## Finding a crystal with a given volume per atom among crystals that contain niobium

We searched 14 crystals that contain niobium for one with a volume per atom of 11.905 Å³, within 0.400 Å³. Each candidate was calculated in turn with rev-vdW-DF2 in CP2K. The known mean atomic mass of every candidate is listed below.

| candidate | structure | mean atomic mass (u) |
|---|---|---|
| Zr2Nb2CN3 | R-3m | 52.79 |
| TaNb2C3 | Immm | 67.13 |
| NbMoSe2S2 | Pm | 68.49 |
| Nb3Ir | Pm-3n | 117.73 |
| NbAl6W | P4/mmm | 54.83 |
| NbB2 | P6/mmm | 38.18 |
| NbW3Se7S | Pm | 102.44 |
| TaNbN2 | P-6m2 | 75.47 |
| ZrNb2N3 | P-3m1 | 53.18 |
| Nb3Sn | Pm-3n | 99.36 |
| Ba2YNbO6 | Fm-3m | 55.25 |
| NbSnS4 | P-6m2 | 56.64 |
| Hf4TaNb2C7 | Cm | 83.20 |
| TiNbW2Si4 | Pmm2 | 77.60 |

We guided the choice by a trend seen in earlier results for crystals that contain niobium. Those with a higher mean atomic mass mostly show a larger volume per atom. The first calculation, for NbMoSe2S2, gives 20.090 Å³. The result exceeds the target. NbB2, with its lower mean atomic mass of 38.18 u, gives 9.242 Å³. A linear estimate places the target near a mean atomic mass of 45.62 u. The closest remaining candidate is Zr2Nb2CN3, with 52.79 u, which gives 11.561 Å³. The result lies within the tolerance. This crystal is the one sought for a target of 11.905 Å³, found after three runs.